My aim was a crystal with a Debye temperature of 199 K, within 20 K, chosen from 14 crystals of four elements. I calculated each candidate's Debye temperature in turn with PET-OMat-S in UPET.

I started from earlier calculations, which provide the volume per atom of every candidate, as listed below.

| candidate | volume per atom (Å³) |
|---|---|
| CoNi2IrSi8 (C2/m) | 13.7 |
| Al2AgPdSn2 (P-6m2) | 21.0 |
| TiW2CN2 (P-6m2) | 10.3 |
| Li2TaNbO6 (R-3) | 11.0 |
| Fe4Co2SiGe (Pmn2_1) | 11.4 |
| Mg3HgSeS3 (P3m1) | 25.0 |
| SnPb2SeS2 (I4/mmm) | 27.3 |
| HfSi5SnC5 (P3m1) | 13.2 |
| MgSnBiP (I2_12_12_1) | 31.2 |
| Hf2Ti3CN4 (C2/m) | 10.7 |
| Ga4SbAs2P (Pmm2) | 24.5 |
| Ta5NbPtIr (Pmm2) | 17.4 |
| MgVAsP (P-6m2) | 17.0 |
| BeFeNiSi (F-43m) | 9.8 |

In earlier results for crystals of four elements, a larger volume per atom is mostly paired with a lower Debye temperature. I used that pattern to decide which candidate to try.

The search opens with Ga4SbAs2P, whose Debye temperature turns out to be 311 K.

The result is above the target, so I picked SnPb2SeS2, whose volume per atom is larger at 27.3 Å³. It gives 203 K.

So this is the crystal the search was meant to find.